Using BLYP+D4 in VASP, we look for the volume per atom that gives CdSe (zinc blende) a band gap of 0.56 eV, within 0.02 eV. For this question the available settings are 27.206, 27.785, 28.943 and 30.679 Å³, and the answer must be drawn from among them.

Starting at 27.206 Å³, we find 0.64 eV. The first run used a setting at one end of the available range, and its value came out too high. Only the settings on one side of it therefore remain, and the next is 28.943 Å³, which gives 0.50 eV.

A linear estimate from the last two runs places the target near 28.20 Å³. We take the nearest available setting, 27.785 Å³, and obtain 0.60 eV. Between the results for 27.785 Å³ and 28.943 Å³, which are neighbours among the available settings, lies the target of 0.56 eV. Neither result falls within the tolerance, so no setting satisfies the search. The nearer is 27.785 Å³, giving 0.60 eV, and a straight line between the two results would reach the target at about 28.25 Å³.

The table below lists every run described above, in the order in which it was made.

```
volume per atom (Å³),band gap (eV)
27.206,0.64
28.943,0.50
27.785,0.60
```